The band gap of BNO2 (single layer) should come to 1.819 eV, within 0.006 eV. The question is which strain along the line at right angles to a shortest lattice vector under uniaxial stress achieves this, and GLLB-SC calculations in GPAW settle it. A separate method, PBEsol, was used to relax the structures first. The calculations could be run only at -1, -0.5, 0, +0.5 and +1 %.

We start at +1 %. The result is 1.831 eV. The first result, from an end of the range, was too high. All remaining settings lie on one side of it. The next choice is 0 %. That run returns 1.768 eV. Between 0 % and +1 %, the value crosses the target. The next step is +0.5 %, within that interval. It returns 1.800 eV. Here the search comes up empty. The target of 1.819 eV falls between the results of the neighbouring settings +0.5 % and +1 %. Neither one is close enough. +1 % comes nearest, with 1.831 eV. Interpolating in a straight line suggests the target would be reached at about +0.81 %.